We looked for the pressure at which Ni2Ge (P6_3/mmc) has a density of 9.667 g/cm³, to within 0.040 g/cm³, using PET-OMAD-S in UPET. Runs were only possible at 0, 5, 10, 15 and 20 GPa.

At 0 GPa, the first calculation gave 9.216 g/cm³. Because pressure raises the density and the last result was too low, the next setting followed directly: 10 GPa. Its run gave 9.670 g/cm³.

That result met the target of 9.667 g/cm³, and no further runs were made. Between the runs, interpolation placed exactly 9.667 g/cm³ at about 9.93 GPa.